Li2PNO2 (Cmc2_1): adjusting biaxial strain in the (010) plane to reach a set band gap

At what biaxial strain in the (010) plane does Li2PNO2 (Cmc2_1) have a band gap of 5.533 eV, within 0.020 eV? PBEsol runs in VASP are used to find out. The available settings are 0, +1, +2 and +3 %, and nothing in between can be run.

The first run, at +1 %, gives 5.631 eV.

The value exceeds the target. To find the direction, a second run is made at +2 %. Result: 5.524 eV.

This lies within the tolerance. Done in two runs.